## Tuning the volume per atom of Mg3Te2Se (P3m1) by biaxial strain in the (0001) plane

The aim here is a volume per atom of 30.06 Å³ for Mg3Te2Se (P3m1), accurate to 0.02 Å³, and the setting to vary is the biaxial strain in the (0001) plane. All runs use CHGNet 0.3.0+D3(BJ) in the chgnet package. The calculations are limited to a fixed set of settings, namely -1, -0.5, 0, +0.5 and +1 %, and no values in between are available.

The first calculation is done at 0 %. It gives 30.28 Å³. The value so far is too high. Since stretching a crystal usually gives it more volume, the next setting should lie on the side this indicates, and so we take -1 %, which gives 30.06 Å³. With this the target of 30.06 Å³ is reached within the tolerance, and the search ends after two runs.